# Searching among films with (100) faces for a given ionisation energy

Among 16 films with (100) faces, one with an ionisation energy of 6.301 eV, within 0.100 eV, is sought. Candidates are calculated one at a time with PBE+D3 in CP2K. The crystal structures come from an earlier relaxation with PBEsol. The table lists the band gap of each candidate from earlier calculations.

```
candidate      crystal structure    film  band gap (eV)
Al2O3(100)                  C2/m  11.5 Å           4.37
SiO2(100)               I4_1/amd   3.5 Å           4.98
MgSiN2(100)               Pna2_1  13.2 Å           2.27
Mg5Zn2O7(100)               C2/m   9.4 Å           2.03
Li2GeO3(100)              Cmc2_1  14.4 Å           3.75
GaAlSb2(100)               P-4m2  15.2 Å           0.49
AlB2PN2(100)                Imm2   5.1 Å           0.63
Sr2Bi(100)                I4/mmm   5.0 Å           0.27
LaBiSe2O(100)             P4/nmm   4.1 Å           1.02
KHS(100)                  P2_1/m   8.4 Å           2.99
SiGeO4(100)               Pmn2_1   8.3 Å           1.14
HgTe(100)            zinc blende  11.5 Å           0.70
Al2BP3(100)                I-4m2   3.6 Å           1.48
SnPbOF2(100)                Pmmn   8.0 Å           2.70
AlIn2Sb3(100)              I-4m2   9.1 Å           0.73
BaLiGaP2(100)              I-4m2   4.0 Å           1.00
```

For films with (100) faces, earlier results link a larger band gap to a higher ionisation energy in most cases, which guides the choice of candidate.

1. Calculated first, GaAlSb2(100) gives 4.621 eV.
2. That is too low, so a crystal with a larger band gap comes next: MgSiN2(100), with 2.27 eV. It gives 4.872 eV.
3. Too low. Moving to a larger band gap, the next candidate is Li2GeO3(100) (3.75 eV), which yields 6.333 eV.

That meets the target of 6.301 eV, and the search stops after three runs.